# Finding a crystal with a wanted effective hole mass among crystals that contain titanium

Among 8 crystals that contain titanium, which reaches an effective hole mass of 1.05 mₑ to within 0.07 mₑ? Calculations with Quantum ESPRESSO at the r2SCAN level, one crystal at a time, decide it. These calculations use structures relaxed with PBE. Below are the band gaps of the candidates, as found in earlier calculations.

```
candidate   structure  band gap (eV)
Ba2SrTi3O9       P4mm          2.325
TiSiS4             P2          1.266
TiSiC2           P3m1          0.792
ZrHfTi2S8        Cmm2          0.337
ZrHfTi2O8        Cmm2          2.781
ZrTi3O8            P1          3.112
TiO2           rutile          2.312
ZrTiS4         P4/nbm          0.562
```

For crystals that contain titanium, earlier results mostly pair a larger band gap with a larger effective hole mass, and this guides the search.

First up is TiSiC2: 0.72 mₑ. Since the value is too low, we pick TiSiS4 with its larger band gap (1.266 eV) and obtain 1.02 mₑ. The result is within tolerance, so this is the crystal sought, and the search ends after two runs.